### Search for the share of Se replaced by Te that gives Pb2SeS (R-3m) a target lattice parameter c

The share of Se replaced by Te is to be found at which Pb2SeS (R-3m) has a lattice parameter c of 14.2265 Å, within 0.0200 Å. Calculations are done with HSE06 in VASP 6.6.1. Only the settings 0, 25, 50, 75 and 100 % can be used for runs.

A first run at 50 % gives 14.4425 Å.

The value is too high, and the direction to go is not yet clear. A second run at 25 % gives 14.3442 Å.

The last step went the right way, but not far enough. Further on, 0 % gives 14.2300 Å.

The target is reached within the tolerance, and the search is stopped.

A summary of every run is given below, in the order of execution.

\begin{tabular}{lr}
\hline
share replaced (\%) & c (Å) \\
\hline
50 & 14.4425 \\
25 & 14.3442 \\
0 & 14.2300 \\
\hline
\end{tabular}